Our question is simple to state: what strain along [001] under uniaxial stress brings the volume per atom of Al2In3AsP2N2 (Pm) to 20.321 Å³, to within 0.020 Å³? Calculations with PET-OMat-S in UPET will tell us. Runs are available at 0, +1, +2 and +3 % and at no other settings.

Starting at +2 %, the calculation returns 20.215 Å³.

A value that is too low can be corrected with some basic physics: stretching a crystal usually gives it more volume. So we move to +3 %. This gives 20.315 Å³.

This is within the tolerance of the target, so the search ends here after two runs.